Strain along [100] under uniaxial stress and the mean nearest-neighbour distance of PdPtSi2 (Pmn2_1)

The task is to find the strain along [100] under uniaxial stress at which the mean nearest-neighbour distance of PdPtSi2 (Pmn2_1) reaches 2.449 Å, within 0.001 Å. PBE calculations in Quantum ESPRESSO 7.5 provide the answer. The available runs cover -4.5, -3, -1.5 and 0 % and no settings in between.

A first calculation at 0 % returns 2.445 Å.
Because the first run sits at an end of the range and falls short, the search continues on the one remaining side. Setting −3 % follows and yields 2.452 Å.
From the last two runs, a linear estimate gives about −1.7 %. The closest setting is −1.5 %, and it gives 2.449 Å.
This lies within the tolerance around the target of 2.449 Å, so the search stops after three runs.